It is to be determined at which pressure the mean nearest-neighbour distance of CuBiH4 (Cmmm) reaches 1.7370 Å, within 0.0020 Å. This is answered by calculations with rev-vdW-DF2 in VASP. Runs are possible at the following settings only: 0, 2, 4 and 8 GPa.

A first calculation at 0 GPa yields 1.7778 Å. The next setting is 2 GPa, since the value so far is too high and pressure usually brings the atoms closer together. The run with 2 GPa returns 1.7664 Å. From a linear estimate based on the last two results, the target is expected near 7.2 GPa. The closest setting that can be used is 8 GPa, where 1.7372 Å is obtained. The target is met at 8 GPa, where the value is 1.7372 Å. The search required three runs.

The runs described in this section are collected below in the sequence in which they were made.

```
pressure (GPa)  mean nearest-neighbour distance (Å)
0                                            1.7778
2                                            1.7664
8                                            1.7372
```